The question for this entry: at which pressure does the lattice parameter a of SrZrAl2O6 (R32) reach 5.31 Å, within 0.01 Å? We answer it with PBE calculations in VASP 6.6.1. Calculations can be done at 0, 3, 6 and 12 GPa, and at no other setting.

The first run, at 12 GPa, gives 5.22 Å. Our last value was too low, and since pressure usually shortens the lattice parameters, we know where to look next. The run at 3 GPa gives 5.28 Å. The linear estimate from the two latest results is about -1.5 GPa. At 0 GPa, the nearest available setting, the result is 5.31 Å. That is within the tolerance, so the search ends here.